Locating the biaxial strain in the (0001) plane at which SrCaF4 (R-3m) attains a target band gap

This search seeks the biaxial strain in the (0001) plane for which SrCaF4 (R-3m) has a band gap of 6.68 eV, with a tolerance of 0.01 eV. Each run is a PBE calculation performed in GPAW. Within this study, a crystal can be evaluated at -1.5, 0, +1.5 and +3 % only.

The first run, at 0 %, gives 6.77 eV. This is above the target, and a single run does not show in which direction to move. A second run is therefore made at +1.5 %, giving 6.68 eV. The target of 6.68 eV is thereby met within the tolerance, and the search stops here.